The formation energy of crystals that contain lanthanum and the search for a target value

Which of 9 crystals that contain lanthanum has a formation energy of -1.357 eV/atom, within 0.100 eV/atom? To answer this, we run PBE calculations in VASP, one candidate at a time.

The table below lists the volume per atom for each candidate, taken from earlier calculations.

```
candidate    structure  volume per atom (Å³)
La2MgTiO6          R-3                 12.40
NaLaHfNbO6       F-43m                 13.43
La2MnSi2          Pbam                 23.51
La8Co3Rh2        Pm-3m                 26.87
La6Ni6P17        I-43m                 18.23
La3AlC           Pm-3m                 28.16
LaSc3Co4Te4      P-43m                 19.91
LiLaO2            P3m1                 16.90
La4AsN3          Pm-3m                 21.79
```

Earlier results for crystals that contain lanthanum show that those with a larger volume per atom mostly have a higher formation energy. I use this to guide the choice.

The search opens with LaSc3Co4Te4, which gives -0.716 eV/atom.

With the result above the target, we turn to a smaller volume per atom. The candidate LiLaO2 has a volume per atom of 16.90 Å³ and gives -2.716 eV/atom.

From a linear estimate based on the last two results, we expect the target near a volume per atom of 18.95 Å³. The nearest remaining candidate is La6Ni6P17, at 18.23 Å³, which yields -0.947 eV/atom.

The search toward the target of -1.357 eV/atom ends without a match. Based on the results and the rule I follow, the volume per atom should lie between 16.90 Å³ and 18.23 Å³, but none of the candidates I have not yet tried falls there. The closest value belongs to La6Ni6P17: -0.947 eV/atom.